**The biaxial strain in the (0001) plane at which HfNb4C5 (R-3m) reaches a target volume per atom**

The task is to set the biaxial strain in the (0001) plane so that the volume per atom of HfNb4C5 (R-3m) is 11.503 Å³, give or take 0.030 Å³. We use PBE calculations in VASP. The runs are limited to -1.2, 0, +1.2 and +2.4 %.

The first run is at −1.2 %. It gives 11.309 Å³. The value so far is too low. We know that stretching a crystal usually gives it more volume. So the next run used +1.2 %. It gave 11.682 Å³. We draw a straight line through the last two results. It meets the target at about 0.0 %. So we run at 0 %, the closest available setting, and get 11.494 Å³. So the target of 11.503 Å³ is met within the tolerance. It took three runs.